For AuSn8Sb (C222), the biaxial strain in the (010) plane is sought at which the volume per atom equals 26.78 Å³ to within 0.02 Å³. The runs use PBEsol in VASP 6.6.1. Calculations can be done at -0.75, 0, +0.75 and +1.5 % and at no other setting.

The first value, obtained at +1.5 %, is 26.85 Å³. It is known that stretching a crystal usually gives it more volume. With the current value too high, the search continues at 0 %, which yields 26.69 Å³.

The last two runs, joined by a straight line, point to about +0.84 %. At +0.75 %, the nearest setting available, the result is 26.79 Å³. With this value the target of 26.78 Å³ is met, and no further run is needed.